At which biaxial strain in the (0001) plane does the volume per atom of CdTe (wurtzite) come to 35.00 Å³, within 0.06 Å³? Calculations with SevenNet-l3i5+D3(BJ) in SevenNet answer this. You may choose from -0.8, 0, +0.8 and +1.6 %, and no other settings are possible.

A first calculation at 0 % yields 34.84 Å³.

So far the result is too low, and it is known that stretching a crystal usually gives it more volume. The search therefore continues with +1.6 % and obtains 35.44 Å³.

Drawing a straight line through the last two results gives an estimate of about +0.43 %. We run at +0.8 %, the nearest available setting, and get 35.14 Å³.

No setting meets the tolerance. The target of 35.00 Å³ lies between the results for 0 % and +0.8 %, two neighbouring settings, but neither is close enough. The closer one is +0.8 %, with 35.14 Å³. A straight line between the two results reaches 35.00 Å³ at about +0.43 %.